## A search among crystals of space group P4/mmm that contain platinum for a given elastic constant C44

Among 8 crystals of space group P4/mmm that contain platinum, the target is an elastic constant C44 of 35.64 GPa to within 3.00 GPa. Calculations use PET-OMat-S in UPET 0.3.1 and treat one candidate at a time.

The table below lists the volume per atom of every candidate, taken from earlier calculations.

| candidate | volume per atom (Å³) |
|---|---|
| Ti2CuPt | 15.19 |
| Ti2AgPt | 16.39 |
| Al6CuPt | 15.06 |
| Al3PtRu2 | 13.85 |
| Ti2CoPt | 14.60 |
| MnNi6Pt5 | 13.12 |
| Al4CoPtRu2 | 13.35 |
| Ti2AuPt | 16.22 |

Earlier results show a trend for crystals of space group P4/mmm that contain platinum. Those whose volume per atom is larger mostly have a lower elastic constant C44, and this guides the selection.

First, Al6CuPt is calculated. Its elastic constant C44 is 7.36 GPa. Below target, so the search moves to Al3PtRu2, with a smaller volume per atom (13.85 Å³), and obtains 99.17 GPa. A linear estimate from the last two results points to a volume per atom near 14.69 Å³. The closest remaining candidate is Ti2CoPt, at 14.60 Å³, with 33.76 GPa. This crystal fits the requirement within the tolerance, which completes the search after three runs.